We now seek, among 11 crystals of space group R-3m, a crystal with a minimum direct gap of 2.7 eV, allowing 0.1 eV. The minimum direct gap is obtained with HSE06+D3(BJ) in VASP 6.6.1 for one candidate after another. All crystal structures were first relaxed with a different method, namely r2SCAN+D3(BJ), and then used in these calculations.

What we know in advance is the mean atomic mass of each candidate, shown in the table below.

| candidate | mean atomic mass (u) |
|---|---|
| GaSe | 74.3 |
| ZrS2 | 51.8 |
| BTe | 69.2 |
| Sn3TeSe8 | 93.0 |
| InTe | 121.2 |
| BeTe | 68.3 |
| In2S3 | 65.2 |
| AlTe | 77.3 |
| BS | 21.4 |
| ZrSe2 | 83.1 |
| SiP | 29.5 |

Within crystals of space group R-3m, earlier results show a higher mean atomic mass mostly paired with a smaller minimum direct gap, and this is what guides the choice here.

First we calculate Sn3TeSe8, which gives 1.2 eV.

The result lies below the target. We therefore turn to a crystal with a lower mean atomic mass, namely ZrS2 (51.8 u), and obtain 2.4 eV.

To bring the value up, we move to a lower mean atomic mass and take SiP, at 29.5 u. The calculation gives 2.7 eV.

Since the result is within the tolerance, the search has found its crystal.